To find a density of 7.79 g/cm³ within 0.20 g/cm³ among 11 crystals that contain zirconium, we calculated the candidates one at a time with SevenNet-l3i5 in SevenNet 0.13.0.

The mean atomic mass is already known for every candidate and is listed below.

```
candidate,mean atomic mass (u)
Zr5AgSb3 (P6_3/mcm),103.3
Zr3HfO8 (I-42m),48.3
Zr3Ti3In2C2 (P4mm),67.1
Zr2HfNb2N5 (I4mm),61.7
ZrHfCo2Ni2Si4 (C2/m),61.7
BaCaZr2O6 (Pmm2),45.6
ZrSi2 (Cmcm),49.1
Zr3Cu4Pb2 (P-62m),104.7
ZrHfRu2O8 (C222),50.0
Sr2ZrTiO6 (P4/mcc),41.0
ZrHfO4 (P2_12_12_1),55.6
```

For crystals that contain zirconium, earlier results point to a rule: a higher mean atomic mass usually means a higher density. That guides the choice of candidates.

1. A first calculation for Zr3HfO8 gives a density of 6.90 g/cm³.
2. Too low. We move to a higher mean atomic mass and try Zr2HfNb2N5 (61.7 u), which gives 8.78 g/cm³.
3. From the last two results, a straight line suggests a mean atomic mass of roughly 54.6 u. We try ZrHfO4 (55.6 u), the nearest remaining, and get 7.71 g/cm³.

That matches the target of 7.79 g/cm³, so the search ends here.